## Matching a set minimum direct gap within crystals that contain tin

Candidates: 11 crystals that contain tin. Target: a minimum direct gap of 1.911 eV, within 0.050 eV. Method LDA, code SIESTA 5.4.2, one candidate per run. Geometries were taken from a prior relaxation with r2SCAN+D3(BJ). Each candidate's mean atomic mass is available in advance, as listed here.

```
candidate          mean atomic mass (u)
HfSnS4 (P-3m1)                     70.9
Zr2PtSnS8 (C2/m)                   62.7
ZnSn3O4 (I4mm)                     60.7
MgSnO2 (P4mm)                      43.8
SnSeS (Cm)                         76.6
PtSn2S6 (C2/m)                     69.4
SnBiPS6 (R3)                       61.2
HfSn2Se2S4 (C2/m)                  78.0
Sn3Se2S4 (C2/m)                    71.4
PtSn2Se2S4 (C2/m)                  79.9
SnSeS (P3m1)                       76.6
```

Trend from earlier results, limited to crystals that contain tin: higher mean atomic mass, mostly smaller minimum direct gap. Candidates are picked accordingly.

Starting with SnBiPS6 gives a minimum direct gap of 0.822 eV. The result falls short of the target. Next is a crystal with a lower mean atomic mass, MgSnO2 (43.8 u), which gives 1.887 eV. It matches the target of 1.911 eV. Search complete after two runs.